## Dependence of the change in volume per atom of AlGa3As2N2 (P3m1) on pressure

The aim is the pressure that brings the change in volume per atom of AlGa3As2N2 (P3m1) to -6.58 % within 0.30 %. The calculations use PET-MAD-S 1.6 in UPET. Calculations are available only at 2.5, 5, 7.5 and 10 GPa.

At 10 GPa, the first calculation yields -8.15 %.

At the extreme setting the first result was too low, which leaves settings on one side only. The next run, at 5 GPa, gave -4.48 %.

A straight line through the last two runs reaches the target at about 7.9 GPa. The nearest available setting, 7.5 GPa, gives -6.40 %.

The target of -6.58 % is thus met within the tolerance, and the search stops here.